**Identification of a crystal with a specified maximum zone-centre phonon frequency without LO shift among crystals of space group Pmm2**

Calculations with PBE in VASP were run one candidate at a time to find which of 12 crystals of space group Pmm2 gives a maximum zone-centre phonon frequency without LO shift of 617.4 cm⁻¹ within 30.0 cm⁻¹. From earlier calculations, the volume per atom was available for every candidate:

| candidate | volume per atom (Å³) |
|---|---|
| TaMoN2 | 10.6 |
| AlGaIn2P4 | 23.5 |
| TaPb2BiO6 | 17.7 |
| Li2TaNbO6 | 12.7 |
| VWCN | 9.7 |
| Nb2CN | 11.2 |
| HgPbTeSe | 39.0 |
| AlInBiAs | 31.1 |
| Al4As3P | 22.8 |
| InAuPdPt | 17.2 |
| ScCuSeO | 16.4 |
| ScCuSO | 15.1 |

Earlier results for crystals of space group Pmm2 showed that those with a larger volume per atom mostly had a lower maximum zone-centre phonon frequency without LO shift. This trend was used to choose the next candidate.

The first candidate was AlGaIn2P4, with a maximum zone-centre phonon frequency without LO shift of 398.3 cm⁻¹. The value was below the target. ScCuSO followed, with a smaller volume per atom of 15.1 Å³, and yielded 437.7 cm⁻¹. With the result too low, the search moved to a smaller volume per atom: VWCN (9.7 Å³), which gave 668.3 cm⁻¹. A straight-line estimate through the two latest results pointed to a volume per atom near 10.9 Å³. Among the candidates left, Nb2CN (11.2 Å³) was closest. Its result was 600.5 cm⁻¹. The requirement was met, and no further crystals were examined.